For ZrHf3O8 (P-42m), the share of Hf replaced by Ti is sought at which the mean nearest-neighbour distance comes to 1.939 Å, with a tolerance of 0.002 Å. Each run uses PBEsol+U as implemented in VASP 6.6.1. The available runs are restricted to the settings 0, 33.3, 66.7 and 100 %.

The search starts at 33.3 %, where the result is 2.001 Å.

As the value is too high and its dependence on the setting is not yet known, the next run is placed at 100 %. It gives 1.932 Å.

Because the target falls between the results for 33.3 % and 100 %, the calculation is repeated at 66.7 %, between them, giving 1.938 Å.

This meets the target within the tolerance, and the search is concluded.

Interpolation between the runs places exactly 1.939 Å at about 66.2 %.